A search of films with (0001) faces for a specified work function

Among 12 films with (0001) faces, one is sought whose work function equals 4.924 eV within 0.050 eV. The candidates are calculated one after the other with PBEsol in VASP 6.6.1.

Earlier calculations give the following values of mean nearest-neighbour distance for the candidates.

<table>
<tr><th>candidate</th><th>crystal structure</th><th>film</th><th>mean nearest-neighbour distance (Å)</th></tr>
<tr><td>TiNi3(0001)</td><td>P6_3/mmc</td><td>14.4 Å</td><td>2.454</td></tr>
<tr><td>VSi2(0001)</td><td>P6_422</td><td>8.4 Å</td><td>2.463</td></tr>
<tr><td>Ti(0001)</td><td>hcp</td><td>4.6 Å</td><td>2.624</td></tr>
<tr><td>La(0001)</td><td>P6_3/mmc</td><td>14.7 Å</td><td>3.538</td></tr>
<tr><td>Zr3Hf(0001)</td><td>P6_3/mmc</td><td>10.2 Å</td><td>3.007</td></tr>
<tr><td>AlMoSi(0001)</td><td>P3_212</td><td>11.0 Å</td><td>2.552</td></tr>
<tr><td>Al2Ni2Pt(0001)</td><td>–</td><td>10 Å, Pt at the surface</td><td>2.359</td></tr>
<tr><td>Sc2Zr3(0001)</td><td>–</td><td>13 Å, Sc at the surface</td><td>3.093</td></tr>
<tr><td>Cu(0001)</td><td>–</td><td>8 Å, Cu at the surface</td><td>2.506</td></tr>
<tr><td>Ru3Re(0001)</td><td>P6_3/mmc</td><td>6.4 Å</td><td>2.575</td></tr>
<tr><td>Cu3Sn(0001)</td><td>P6_3/mmc</td><td>4.2 Å</td><td>2.581</td></tr>
<tr><td>PtRh2Si2(0001)</td><td>–</td><td>10 Å, Pt at the surface</td><td>2.380</td></tr>
</table>

The choice is guided by earlier results for films with (0001) faces: where the mean nearest-neighbour distance is larger, the work function mostly takes a smaller value.

The first crystal calculated is Zr3Hf(0001), with a result of 4.331 eV. Since the value is too low, a candidate with a smaller mean nearest-neighbour distance is chosen, namely Ti(0001) (2.624 Å). The calculation gives 4.318 eV. The value for Ti(0001) departs from the target, contrary to expectation from the mean nearest-neighbour distance. Other factors evidently play a part. The search proceeds. As the value falls short of the target, the next candidate should have a smaller mean nearest-neighbour distance. This is PtRh2Si2(0001), at 2.380 Å, which gives 4.894 eV. As this agrees with the target value of 4.924 eV within the tolerance, this crystal is the one sought.